### Searching films that contain gallium for a crystal with the electron affinity I need

Among 12 films that contain gallium, I looked for one with an electron affinity of 4.4 eV (within 0.1 eV), calculating the candidates one after another with HSE06 in VASP 6.6.1. The geometries used here come from an earlier relaxation with PBEsol.

The table below lists the band gap for each candidate, taken from earlier calculations.

| candidate | crystal structure | film | band gap (eV) |
|---|---|---|---|
| GaIn2As2P(11-20) | P3m1 | 6.2 Å | 0.98 |
| GaAgTe2(110) | I-42d | 11.1 Å | 2.03 |
| AlGaInAs3(11-20) | P3m1 | 6.2 Å | 0.90 |
| AlGa2In2P5(010) | Imm2 | 7.9 Å | 1.81 |
| GaAlN2(11-20) | P3m1 | 9.4 Å | 3.61 |
| Sc2GaInO6(10-10) | P-3m1 | 8.7 Å | 3.45 |
| Ga3Sb2As(100) | I-4m2 | 10.6 Å | 1.12 |
| InGaZnO4(11-20) | R3m | 8.3 Å | 3.00 |
| AlGa4As4P(100) | I-4m2 | 8.0 Å | 1.72 |
| Al4GaSb5(11-20) | R3m | 8.7 Å | 1.24 |
| GaAlAs2(11-20) | P3m1 | 8.0 Å | 2.11 |
| AlGa2AsP2(010) | Cm | 7.8 Å | 1.91 |

Among films that contain gallium, earlier results indicate that a larger band gap usually goes with a smaller electron affinity. That trend is used to guide the search.

AlGa2In2P5(010) was calculated first and gives an electron affinity of 3.9 eV. As the result lies below the target, the search continues with AlGaInAs3(11-20), where the band gap is smaller at 0.90 eV, and obtains 4.6 eV. A linear estimate from the last two results points to a band gap of roughly 1.16 eV. The nearest remaining crystal is Ga3Sb2As(100) (1.12 eV), and its result is 3.8 eV. From a straight line through the last two points, the target should lie at a band gap of around 0.95 eV. GaIn2As2P(11-20), at 0.98 eV, is the closest of those left and gives 4.4 eV. This is the crystal we were looking for, so the search stops here.